## Search over number of layers for a given electron affinity of MoSe2 (P6_3/mmc)

At which number of layers does the electron affinity of MoSe2 (P6_3/mmc) come to 4.02 eV, within 0.02 eV? Calculations with LDA in CP2K 2026.2 are used to answer this. Results can be obtained for 1, 2, 3 and 5 layers, and for no setting in between or beyond.

The search begins at 1 layer, which gives 3.77 eV.

Starting from an extreme setting gave a value that is too low. That leaves settings on one side only, and the next run, with 3 layers, gives 4.11 eV.

Since the results at 1 layer and 3 layers bracket the target, 2 layers is chosen next and gives 4.02 eV.

The run at 2 layers gives 4.02 eV, which meets the target of 4.02 eV after three runs.